For AlCu (C2/m), the question is which share of Cu replaced by Ni gives a volume per atom of 13.24 Å³, to within 0.05 Å³. It is answered with PBE calculations in the unnamed plane-wave code. Runs can be performed only at 0, 20, 60, 80 and 100 %.

First run: 13.36 Å³ at 60 %. As the value is too high and the direction is not yet known, the next run is at 100 %. It yields 13.00 Å³.

The straight line through the two most recent runs meets the target at about 73 %. At 80 %, the nearest setting, the result is 13.24 Å³. The result is close enough to the target, and no further runs are needed.

For reference, the runs are tabulated here in the sequence in which they were made.

\begin{tabular}{lr}
\hline
share replaced (\%) & volume per atom (Å³) \\
\hline
60 & 13.36 \\
100 & 13.00 \\
80 & 13.24 \\
\hline
\end{tabular}